Finding the strain along [001] under uniaxial stress at which TiPtGe (half-Heusler) reaches a given volume per atom

In this exercise we look for the strain along [001] under uniaxial stress at which TiPtGe (half-Heusler) has a volume per atom of 17.357 Å³, within 0.005 Å³. The calculations are done with PBEsol in GPAW 26.7.0. We are restricted to the settings 0, +0.8, +1.6 and +2.4 %, and no other runs can be performed.

At +2.4 %, the starting point, the result is 17.388 Å³. So far the value is too high. Since stretching a crystal usually gives it more volume, the next setting should lie on the side that corrects this, and we therefore try +0.8 %, which gives 17.326 Å³. Drawing a straight line through the last two results, we expect the target near +1.60 %. We therefore run at +1.6 %, the closest setting available, and obtain 17.357 Å³. This falls within the tolerance, and with it the search ends after three runs in all.

The following table brings the runs together in the order in which they were made, so the steps of the exercise can be followed at a glance.

```json
[
  {"strain (%)": 2.4, "volume per atom (Å³)": 17.388},
  {"strain (%)": 0.8, "volume per atom (Å³)": 17.326},
  {"strain (%)": 1.6, "volume per atom (Å³)": 17.357}
]
```